Here we ask which of 12 films that contain silicon comes within 0.1 eV of a work function of 3.9 eV. Calculations with PBEsol in GPAW are run for one candidate after another. For each candidate, the mean nearest-neighbour distance is already known from earlier calculations. The values are collected in the following table.

| candidate | crystal structure | film | mean nearest-neighbour distance (Å) |
|---|---|---|---|
| TiNbSi4(010) | P2_1/m | 7.1 Å | 2.4649 |
| Co2SiGe(001) | P2_1 | 4.5 Å | 2.2716 |
| ZrSiC2(11-20) | P3m1 | 4.9 Å | 1.9456 |
| Si3C(100) | Pmn2_1 | 5.0 Å | 1.8203 |
| Si3Ge3PbC(010) | Cm | 3.8 Å | 2.1945 |
| SrSi2(110) | I4_1/amd | 7.8 Å | 2.5926 |
| NiSi2(0001) | CdI2 type | 5.3 Å | 2.4256 |
| TaWSi4(110) | – | 9 Å, Ta at the surface | 2.5797 |
| CoNiSiGe(110) | Pmm2 | 8.9 Å | 2.3224 |
| Y2AlSi2(100) | Immm | 8.1 Å | 2.6533 |
| Si3GeSnC3(11-20) | P3m1 | 5.0 Å | 1.9088 |
| YAgSi(10-10) | P-62m | 12.0 Å | 2.7272 |

When choosing among films that contain silicon, it helps that a larger mean nearest-neighbour distance has mostly gone with a smaller work function in earlier results for such crystals. We let this guide the search. The search opens with Y2AlSi2(100), whose calculated work function is 3.7 eV. The result is below the target. We therefore move to a smaller mean nearest-neighbour distance and try TaWSi4(110) (2.5797 Å), which gives 3.9 eV. This is the crystal that meets the target, found after two runs.